Among 14 crystals with the wurtzite structure, we look for a minimum direct gap of 1.95 eV, within 0.10 eV. Calculations with AM05 in SIESTA test the candidates one after another.

Below is the volume per atom of each candidate, taken from earlier calculations.

| candidate | volume per atom (Å³) |
|---|---|
| BSb | 18.170 |
| SiC | 10.465 |
| BN | 5.926 |
| AlN | 10.503 |
| InP | 25.941 |
| GaP | 20.498 |
| AlSb | 29.681 |
| CuI | 27.423 |
| CuCl | 19.172 |
| GaN | 11.504 |
| AlP | 20.765 |
| SiGe | 21.666 |
| AlAs | 23.330 |
| ZnO | 11.804 |

Earlier results for crystals with the wurtzite structure show a trend. Those with a larger volume per atom mostly have a smaller minimum direct gap. This guides the choice. Candidate one is BSb. Its calculated minimum direct gap is 1.44 eV. The value is below the target. Next is ZnO, with a smaller volume per atom of 11.804 Å³. It gives 1.01 eV. This goes against the rule of thumb. ZnO moved the result away from the target. Other factors matter besides volume per atom. The search continues. We are below the target, so we move to a smaller volume per atom and take SiC (10.465 Å³). The result is 3.83 eV. Too high. We move to a larger volume per atom and pick GaN (11.504 Å³). The result is 1.92 eV. That is close enough to 1.95 eV. The search ends after four runs.